# Search for the biaxial strain in the (001) plane that yields a target band gap in InP (zinc blende)

For InP (zinc blende), the biaxial strain in the (001) plane yielding a band gap of 0.40 eV to within 0.01 eV is sought. PBEsol calculations with GPAW are used for this purpose. The crystal structures had been relaxed beforehand with PBE. The accessible settings were limited to -1, 0, +1 and +2 %, and no intermediate values were considered.

The first run, at 0 %, gives 0.38 eV.

Being too low, this value is followed by a second run at -1 %, which is needed to determine the direction of change and gives 0.40 eV. The result falls within the tolerance, and the search was terminated at this point.